Choice of biaxial strain in the (001) plane for a target volume per atom in WAsI (Pm)

For WAsI (Pm) I look for the biaxial strain in the (001) plane that brings the volume per atom to 22.41 Å³ within 0.08 Å³. The runs are r2SCAN+D3(BJ) calculations done in VASP 6.6.1. I can only run calculations at the following settings: -4.5, -3, -1.5 and 0 %.

I start at 0 % and obtain 23.55 Å³. The value so far is too high. Since stretching a crystal usually gives it more volume, I move to -1.5 %, which gives 23.01 Å³. On a straight line through the last two runs the target lies at about -3.2 %, so I go to -3 %, the nearest setting on offer. It gives 22.46 Å³. With this value inside the tolerance, the search is complete after three runs.